# Finding the right share of Mg replaced by Zn for a target band gap of MgO (Pm-3n)

Using PBE+D3(BJ) in VASP, we search for the share of Mg replaced by Zn that gives MgO (Pm-3n) a band gap of 1.17 eV, within a tolerance of 0.04 eV. In this set of calculations, runs are possible at 0, 16.7, 66.7, 83.3 and 100 % and nowhere in between.

A first run at 0 % comes out at 2.95 eV. We started at the edge of the range and landed too high. From here the search can only go one way, so we try 16.7 %. This gives 2.45 eV. From a linear estimate, the target should lie near 59 %. The closest setting available is 66.7 %, giving 1.57 eV.

Going by a straight line through the two latest runs, the target sits at about 89 %. We run at 83.3 % and obtain 1.23 eV. Closer, but short of the target, so the next run is at 100 %, a bit further. Result: 1.05 eV. There is no setting that meets the target. It lies between the results for 83.3 % and 100 %, and neither is close enough. We keep 83.3 % as the closest, with 1.23 eV, and note that a linear interpolation gives about 89 % for 1.17 eV.